Worked exercise: using PET-OMat-S in UPET 0.3.1, determine the share of Ge replaced by Si for which the mean nearest-neighbour distance of ZnGeCS (P3m1) equals 2.0956 Å to within 0.0080 Å. Only the settings 0, 33.3, 66.7 and 100 % can be computed. Intermediate values are not available.

A first calculation at 33.3 % yields 2.0713 Å. The value is below the target. One run alone does not show the direction to move in, so we try 100 % next and obtain 2.0491 Å. This was a step in the wrong direction. A run at 0 %, on the other side, returns 2.1112 Å. Between 0 % and 33.3 % there are no further settings, and although their results straddle 2.0956 Å, neither is close enough. We report 0 % as the closest, at 2.1112 Å. Drawing a straight line between the two results, the target would be met at about 13 %.